For In2Ni6BiSb (Pmm2), the biaxial strain in the (100) plane required for an in-plane stress of 1.114 GPa within 0.100 GPa is located by successive PET-OMat-S runs in UPET 0.3.1. Calculations are available only at the following settings: -1, -0.5, +0.5 and +1 %.

Starting at +0.5 %, the calculation returns 0.815 GPa.

It is known that more stretching needs more tensile stress. As the value so far is too low, the search moves to +1 %, which gives 1.561 GPa. The search ends without a match. Adjacent settings +0.5 % and +1 % bracket the target of 1.114 GPa, yet both results fall outside the tolerance. The nearest result is 0.815 GPa, from +0.5 %, and a straight line between the two reaches the target near +0.70 %.